Using VASP 6.6.1 with PBEsol, several runs were made to find the biaxial strain in the (001) plane at which ZnO (zinc blende) has an in-plane stress of 1.694 GPa, allowing a difference of 0.200 GPa. It should be kept in mind that runs are possible only at -2, -1, +1 and +2 %.

The search starts at +1 %, where the result is 0.944 GPa. At this stage the value is too low. Since more stretching needs more tensile stress, the search moved to +2 %, and the calculation there gave 1.816 GPa.

This is within the tolerance of the target, so the search ends here. Interpolation between the runs gives about +1.86 % as the setting for exactly 1.694 GPa.